Our question: at what strain along [001] under uniaxial stress does the mean nearest-neighbour distance of WO3 (Cmcm) reach 1.8481 Å, within 0.0010 Å? We answer it with PBE calculations in VASP 6.6.1. Keep in mind that we cannot pick any setting we like. Runs exist for 0, +1.2, +2.4 and +3.6 % and nothing else.

The first run is at 0 %. It gives 1.8232 Å. We are too low at the moment. Recall that stretching a crystal usually moves its atoms apart. This points us to +2.4 %, which gives 1.8394 Å.

Draw a straight line through the last two runs. It reaches the target at about +3.7 %. The nearest available setting is +3.6 %. It gives 1.8476 Å. This is within the tolerance, and the search ends. In total we made three runs.